At which number of layers does the minimum direct gap of MoTe2 (R3m) come to 0.95 eV within 0.01 eV? This was determined from a series of rVV10 calculations performed with VASP 6.6.1. Runs are available at 1, 2, 3 and 4 layers and at no other settings.

The first run, at 1 layer, gives 1.03 eV.

Since the first run was made at an extreme setting and the value obtained was too high, the remaining settings all lie on one side. Of these, 2 layers is the next, and it gives 0.96 eV. This lies within the tolerance, and the search ends here.